Finding the biaxial strain in the (0001) plane for a set strain normal to the plane in WMo3TeS7 (P3m1)

Here, PBE+D3(BJ) calculations in VASP locate the biaxial strain in the (0001) plane that gives WMo3TeS7 (P3m1) a strain normal to the plane of -0.678 % to within 0.070 %. Runs are possible at -2, -1, +1 and +2 % only.

At +1 %, the first calculation gives -0.328 %.

So far the result is too high, and a crystal that is stretched in a plane usually gets thinner across it. The next run therefore uses +2 % and yields -0.654 %.

This lies within the tolerance, so the search stops here.